**Strain along [110] under uniaxial stress needed for a chosen minimum direct gap in MgZnO2 (P4/mmm)**

This search finds the strain along [110] under uniaxial stress for which the minimum direct gap of MgZnO2 (P4/mmm) equals 2.996 eV within 0.004 eV. Calculations: revPBE, ABINIT. Geometries were taken from an earlier relaxation with PBEsol. We can only run the calculations at -3, -1.5, 0, +1.5 and +3 %.

The first run, at −1.5 %, gives 2.987 eV. This is too low. One run does not show which way to go, so we try −3 %. It gives 3.007 eV. Between −3 % and −1.5 % there is no further setting to try. Their results enclose the target of 2.996 eV, yet neither meets the tolerance. The best is −1.5 %, at 2.987 eV. A linear estimate puts the target at about −2.2 %.